## Adjustment of the lattice parameter a of In3SbP2 (I-4m2) by pressure

The aim is to determine the pressure for which In3SbP2 (I-4m2) attains a lattice parameter a of 4.2633 Å, within a tolerance of 0.0060 Å. The calculations are carried out in SevenNet 0.13.0 with SevenNet-l3i5. Calculations are available only at the following settings: 0, 1.5, 3 and 4.5 GPa.

Starting at 0 GPa, the value obtained is 4.3482 Å. So far the result is too high. It is known that pressure usually shortens the lattice parameters. The search therefore moves to 3 GPa, which yields 4.2634 Å. This value meets the target of 4.2633 Å within the tolerance, which concludes the search.